The task is to find the strain along [010] under uniaxial stress at which LiZnSb (P6_3mc) has a volume per atom of 18.951 Å³. A result within 0.020 Å³ counts. We use LDA in VASP 6.6.1. Our choice is limited to -2.4, -1.2, 0, +1.2 and +2.4 %. Any other setting is outside what we can compute.

We begin with a run at +2.4 %. It returns 19.366 Å³. So far the value is too high. Since stretching a crystal usually gives it more volume, the search moves to +1.2 %. That run gives 19.260 Å³. A linear estimate gives about −2.3 %. We pick −2.4 %, the closest available setting. The run gives 18.954 Å³. That meets the tolerance. No further runs are needed.

The runs above are summarised below. Read the table from top to bottom to follow the order of work.

```
strain (%)  volume per atom (Å³)
2.4                       19.366
1.2                       19.260
−2.4                      18.954
```